Adjustment of biaxial strain in the (100) plane to reach a chosen mean nearest-neighbour distance for Ga3AlAs4 (Pmm2)

Calculations with PET-OMAD-S in UPET 0.3.1 serve to establish the biaxial strain in the (100) plane at which Ga3AlAs4 (Pmm2) attains a mean nearest-neighbour distance of 2.4679 Å, within 0.0020 Å. The available runs are restricted to the settings -2, -1, 0, +1 and +2 %.

At +1 %, the first run yields 2.4608 Å.

The last value was too low. Because stretching a crystal usually moves its atoms apart, the search continued at +2 %, where the value is 2.4672 Å. The value is within the tolerance of the target, so the search stops here, after two runs in total.